I want to find, among 10 crystals that contain selenium, one with a band gap of 1.001 eV within 0.050 eV. Each candidate is calculated separately with PBEsol in CP2K.

From earlier calculations, the candidates have the following formation energies.

<table>
<tr><th>candidate</th><th>formation energy (eV/atom)</th></tr>
<tr><td>LaTlSe2 (R-3m)</td><td>-1.374</td></tr>
<tr><td>Zn5TeSe2S2 (Imm2)</td><td>-0.659</td></tr>
<tr><td>GaInTeSe (P3m1)</td><td>-0.203</td></tr>
<tr><td>GeSnTeSe (R3m)</td><td>-0.288</td></tr>
<tr><td>Bi3AsTe5Se (Cm)</td><td>-0.195</td></tr>
<tr><td>Ge4TeSe3 (R3m)</td><td>-0.239</td></tr>
<tr><td>AlWSe4 (C2/m)</td><td>-0.420</td></tr>
<tr><td>HfTiSe2S2 (C2)</td><td>-1.010</td></tr>
<tr><td>YCuSeO (R3m)</td><td>-1.779</td></tr>
<tr><td>PtSnSe2S2 (Imm2)</td><td>-0.403</td></tr>
</table>

I choose using a trend from earlier results for crystals that contain selenium: where the formation energy is higher, the band gap is mostly smaller. My first choice is Bi3AsTe5Se, which gives 0.197 eV. To bring the value up I need a lower formation energy, so I calculate HfTiSe2S2 (-1.010 eV/atom) and find 1.210 eV. A linear estimate from the last two results gives a formation energy of about -0.842 eV/atom. The closest remaining candidate is Zn5TeSe2S2 (-0.659 eV/atom), which yields 1.031 eV. That matches the target of 1.001 eV within the tolerance, so I stop here.